**Search over biaxial strain in the (0001) plane for a chosen birefringence in Mg2ZnO3 (P-3m1)**

At which biaxial strain in the (0001) plane does the birefringence of Mg2ZnO3 (P-3m1) come to -0.0281, within 0.0008? Calculations with PBEsol in VASP are used to answer this. Calculations are available only at the following settings: -0.75, 0, +0.75 and +1.5 %.

The first run, at 0 %, gives -0.0208. This is too high, and one run does not show which way to move, so a second run is made at -0.75 %. It gives -0.0156.

A linear estimate from the last two runs puts the target at about +1.05 %. The closest setting available is +0.75 %, and it gives -0.0285. The result agrees with the target of -0.0281 within the tolerance, so the search stops here.